### LaIr3 (R-3m): pressure required for a given change in volume per atom

For LaIr3 (R-3m), the change in volume per atom is to be brought to -1.79 %, within 0.20 %, by choice of pressure. Each run is a calculation with r2SCAN in VASP. The set of settings for which results can be obtained is limited to 4, 8, 12 and 16 GPa.

The search begins at 16 GPa, where the value is -6.53 %.
The first run used a setting at one end of the range, and its value was too low. Only settings on one side remain, so the next run uses 12 GPa. It gives -5.12 %.
A straight line through the last two runs reaches the target at about 2.6 GPa. The nearest available setting is 4 GPa, which gives -1.88 %.
The tolerance is met, so no further run is needed.